Finding a crystal with a given volume per atom among crystals with the rock-salt structure

Task: among 9 crystals with the rock-salt structure, find one with a volume per atom of 30.8 Å³, within 0.9 Å³. Each candidate is calculated in turn with BLYP in the unnamed code. The candidates and their known mean atomic mass are listed here.

\begin{tabular}{lr}
\hline
candidate & mean atomic mass (u) \\
\hline
GeSe & 75.80 \\
LaS & 85.48 \\
PbS & 119.63 \\
NiO & 37.35 \\
LaSe & 108.94 \\
LaTe & 133.25 \\
HfC & 95.25 \\
YSb & 105.33 \\
TlBr & 142.14 \\
\hline
\end{tabular}

The rule for crystals with the rock-salt structure is simple. A higher mean atomic mass mostly comes with a larger volume per atom. So mean atomic mass guides the search.

We begin with GeSe and get 24.7 Å³. That is too low. So a crystal with a higher mean atomic mass is next: LaS, with 85.48 u. It gives 26.9 Å³. From the last two results, a straight line points to a mean atomic mass near 102.64 u. YSb is nearest among the rest, at 105.33 u. It gives 31.4 Å³. This is the crystal we were looking for.